Screening crystals of space group P2_1/c for a given Young's modulus

The task is to find, among 12 crystals of space group P2_1/c, one with a Young's modulus within 7.0 GPa of 93.7 GPa. Each candidate requires a separate SevenNet-0+D3(BJ) calculation in SevenNet 0.13.0.

Values of volume per atom for the candidates, from earlier calculations:

\begin{tabular}{lr}
\hline
candidate & volume per atom (Å³) \\
\hline
ScAl2InO6 & 11.0 \\
ScAl2BiO6 & 12.0 \\
SrLa2ZrO6 & 15.7 \\
P2Se3 & 24.2 \\
C5Br4 & 21.5 \\
LaScAl2O6 & 12.2 \\
Sc2ZnSiO6 & 9.8 \\
ZnSnN2 & 14.3 \\
YTaO4 & 13.3 \\
MgNb2O6 & 11.6 \\
La2ZrPbO6 & 16.4 \\
LuScAl2O6 & 11.0 \\
\hline
\end{tabular}

Rule from earlier results, limited to crystals of space group P2_1/c: a larger volume per atom mostly goes with a lower Young's modulus. This rule guides the choice.

1. The first run, on SrLa2ZrO6, yields 116.9 GPa.
2. The value is above the target, which calls for a larger volume per atom. La2ZrPbO6, at 16.4 Å³, gives 90.2 GPa.

This is the crystal sought. The search is complete after two runs.